Problem: for Y2SiGeO7 (Cm), which biaxial strain in the (010) plane brings the band gap to 4.97 eV within 0.01 eV? Each trial is an r2SCAN calculation in VASP. Structures: relaxed with PBE before the calculations reported here. The available settings are limited to -1, -0.5, 0, +0.5 and +1 %.

We begin at 0 % and obtain 4.99 eV.

The value is above the target, but one point gives no direction. A second run at +0.5 % gives 4.97 eV. This lies within the tolerance, so the search ends after two runs.